### Identifying a crystal of specified maximum atomic spin moment among crystals of space group P-6m2 that contain tellurium

The task is to identify which of 9 crystals of space group P-6m2 that contain tellurium has a maximum atomic spin moment of 4.14 μB, within 0.10 μB. The maximum atomic spin moment is calculated with PBEsol in GPAW, one candidate at a time.

The density of states near the Fermi level of each candidate is known from earlier calculations and is listed below.

| candidate | DOS within 0.2 eV of the Fermi level (states/eV per atom) |
|---|---|
| Cr3Te2Se | 0.456 |
| V2SbTe | 0.780 |
| Ti2Te2O | 0.936 |
| V2Te2S | 0.485 |
| Fe2SbTe | 0.769 |
| GaIn2FeTe6 | 0.605 |
| FeSbTe2S2 | 0.652 |
| V3Te2Se | 0.897 |
| MnZnTe2 | 0.369 |

Since earlier results for crystals of space group P-6m2 that contain tellurium show a smaller maximum atomic spin moment mostly where the density of states near the Fermi level is higher, the candidates are chosen with this in view.

The first calculation, for FeSbTe2S2, gives 1.36 μB.

As the result falls short of the target, the next candidate should have a lower density of states near the Fermi level. Cr3Te2Se, at 0.456 states/eV per atom, is chosen and yields 3.54 μB.

A straight line through the last two results puts the target at a density of states near the Fermi level of about 0.402 states/eV per atom. Of the remaining candidates, MnZnTe2 comes closest, at 0.369 states/eV per atom, and gives 4.10 μB.

This result matches the target within the tolerance, so the crystal is the one being looked for. The search required three runs.